## A wanted density of states near the Fermi level and where to find it among films that contain zirconium

Using r2SCAN in the unnamed plane-wave code, we calculate the density of states near the Fermi level of 10 films that contain zirconium one at a time until we find one that reaches 0.94 states/eV per atom within 0.02 states/eV per atom. Before starting, we list the mean nearest-neighbour distance of each candidate, which is known from earlier calculations.

```
candidate       crystal structure                     film  mean nearest-neighbour distance (Å)
ZrNb3C4(11-20)               R-3m                    6.4 Å                                 2.12
ZrPd7As2(100)              I4/mmm                    6.1 Å                                 2.55
ZrHfAg(001)                     –  12 Å, Hf at the surface                                 2.98
ZrTiSi4(010)                 Amm2                    7.2 Å                                 2.48
Zr3AlIn2(110)              P4/mmm                    8.7 Å                                 3.01
ZrRu(110)               CsCl type                   18.3 Å                                 2.77
ZrFe6Ge4(0001)               R-3m                   13.1 Å                                 2.54
ZrTi2O(100)                  Cmmm                    9.3 Å                                 2.13
ZrC(110)                rock salt                    9.9 Å                                 2.23
ZrSi(100)                    Pnma                    6.9 Å                                 2.56
```

Our choice is guided by earlier results for films that contain zirconium, in which a larger mean nearest-neighbour distance mostly went along with a higher density of states near the Fermi level.

1. The first candidate is ZrTiSi4(010), and the calculation gives a density of states near the Fermi level of 0.64 states/eV per atom.
2. Since the value is too low, the search turns to a larger mean nearest-neighbour distance, choosing ZrRu(110) (2.77 Å). It gives 0.48 states/eV per atom.
3. The rule of thumb fails for ZrRu(110), whose result lies further from the target, and this reminds us that the mean nearest-neighbour distance is not the only influence. We carry on with the search. To raise the result, a candidate with a larger mean nearest-neighbour distance is selected: Zr3AlIn2(110) (3.01 Å), giving 0.94 states/eV per atom.

The result lies close enough to the target of 0.94 states/eV per atom, and this crystal is therefore the one sought.